The task is to find the share of In replaced by Al that brings the bulk modulus of InP (zinc blende) to 87.3 GPa, within 1.0 GPa. Each run is a calculation with PBEsol in VASP. Runs are possible at 0, 25, 50, 75 and 100 %, and at no other setting.

The first run, at 25 %, gives 71.7 GPa. So far the value is too low. To learn which way to go, we calculate at 50 % as well. This gives 76.7 GPa. The step was in the right direction but too small. The next setting is 100 %. There the value is 87.1 GPa. The target of 87.3 GPa is thus met. The search required three runs.